## The minimum direct gap across crystals of four elements and the search for a target value

Among 8 crystals of four elements, we look for a minimum direct gap of 2.787 eV, within 0.090 eV, and run PBEsol+U in VASP on one candidate at a time. We take the crystal structures as relaxed with r2SCAN and do not relax them again.

Each candidate comes with a known mean atomic mass, listed below.

| candidate | structure | mean atomic mass (u) |
|---|---|---|
| AlInAg2Te4 | I-4 | 108 |
| Ba2TiSnO6 | Fm-3m | 54 |
| Cu2GeTeS2 | Imm2 | 65 |
| ZrPbBi2O6 | Pmm2 | 81 |
| CaMnSbF | P4/nmm | 59 |
| LiLaTa2O7 | I-4m2 | 56 |
| Li2ZnSnS4 | Pc | 41 |
| Sr2HfTiO6 | Amm2 | 50 |

Earlier results for crystals of four elements show that those with a higher mean atomic mass mostly have a smaller minimum direct gap. This guides the choice of candidates. For ZrPbBi2O6, the first candidate, we obtain a minimum direct gap of 1.090 eV. Since the value lies below the target, we choose a lower mean atomic mass and calculate Sr2HfTiO6 (50 u), which gives 3.282 eV. A linear estimate from the last two results suggests a mean atomic mass of about 57 u. Among those left, LiLaTa2O7 is closest with 56 u. Its result is 2.406 eV. A linear estimate from the last two results suggests a mean atomic mass of about 53 u. Among those left, Ba2TiSnO6 is nearest, at 54 u. Its result is 2.957 eV. The search rule, applied to the results so far, puts the mean atomic mass of the wanted crystal between 54 u and 56 u. No remaining candidate has a mean atomic mass in that window, so the screening stops here. The nearest value comes from Ba2TiSnO6, with 2.957 eV.